The biaxial strain in the (11-20) plane at which YSc2In2N5 (R-3m) attains a given density

For YSc2In2N5 (R-3m), the aim is a density of 6.195 g/cm³, within 0.009 g/cm³, by adjusting the biaxial strain in the (11-20) plane. Each run is calculated with MACE-MPA-0 in MACE. Runs could be performed at -1, -0.5, 0, +0.5 and +1 % and at no other settings.

The first run, at 0 %, gives 6.244 g/cm³. It is known that stretching a crystal usually lowers its density. As the current value is too high, the next run uses +1 % and gives 6.154 g/cm³. Drawn through the last two runs, a straight line meets the target at about +0.54 %. The next run is at +0.5 %, the nearest setting, and gives 6.199 g/cm³. The result meets the target of 6.195 g/cm³ within the tolerance, so the search stops here.